I have 9 point defects in crystals that contain aluminium to choose from, and I want one with a substitution energy of 1.899 eV within 0.070 eV. I compute the substitution energy for one candidate at a time, with MACE-MPA-0 in MACE 0.3.16. The table below gives the change in volume per atom of each candidate, as known from earlier calculations.

```
candidate	crystal structure	defect	change in volume (%)
AlIn5Sb6	Cm	Zn-doped, cell of 24 atoms	-1.8
TiCrAlC	P6_3mc	Zr-doped, cell of 32 atoms	1.6
ScAl2GaN4	Pm	C-doped, +3% biaxial strain in the (010) plane, cell of 32 atoms	0.5
TiTaAl12Mo2	I4/mmm	Si-doped, cell of 32 atoms	-0.1
Al2AsP	R3m	Mg-doped, cell of 28 atoms	2.0
AlSb	wurtzite	Zn-doped, cell of 36 atoms	0.1
TaAlB4	Pmmm	Ga-doped, cell of 24 atoms	1.9
Al5GaN6	P3m1	Mg-doped, cell of 48 atoms	0.5
Al2In3N5	R3m	Sn-doped, cell of 40 atoms	0.0
```

For point defects in crystals that contain aluminium, the substitution energy is mostly higher where the change in volume per atom is larger, according to earlier results. This guided my choice.

Starting with Zn-doped AlIn5Sb6, I get 0.041 eV for the substitution energy.

The value is too low. So the next pick is Zn-doped AlSb, whose change in volume per atom is larger, at 0.1 %. It gives 0.224 eV.

The value is below the target. I therefore chose Ga-doped TaAlB4, with its larger change in volume per atom of 1.9 %, and got 1.892 eV.

This crystal meets the target of 1.899 eV, and I stopped the search here.